An elastic constant C44 of 90 GPa, to within 4 GPa, is sought among 15 crystals that contain yttrium. One candidate at a time is calculated with SevenNet-0 in SevenNet.

For each candidate, the volume per atom from earlier calculations is given in the table below.

```
candidate  structure  volume per atom (Å³)
YPt6B2        P6/mmm                  16.9
YAlNi4         P-6m2                  14.2
YInCd2O5    P6_3/mmc                  15.7
YS         rock salt                  21.3
Y2O3            R-3c                  15.0
YScAl2O6       P-3m1                  11.3
YGa3N4         Pm-3m                  11.4
YHF2          P4/mmm                  21.0
LaYCr2O6      P4/mmm                  11.8
LaYTi2S6       Fm-3m                  19.5
YAlO3            R3m                  12.1
YAlO3           P3m1                  12.8
YScAl2O6          R3                  10.3
CaYPS         P4/mmm                  23.0
YAgTeO           R3m                  20.8
```

Earlier results for crystals that contain yttrium show that a larger volume per atom mostly goes with a lower elastic constant C44. This is used to guide the choice of candidates.

A first calculation is made for LaYCr2O6, giving 51 GPa.

Too low a value calls for a smaller volume per atom, and YScAl2O6 (R3), with 10.3 Å³, is calculated next, yielding 90 GPa.

The target, 90 GPa, is met by this crystal, which is therefore the one sought.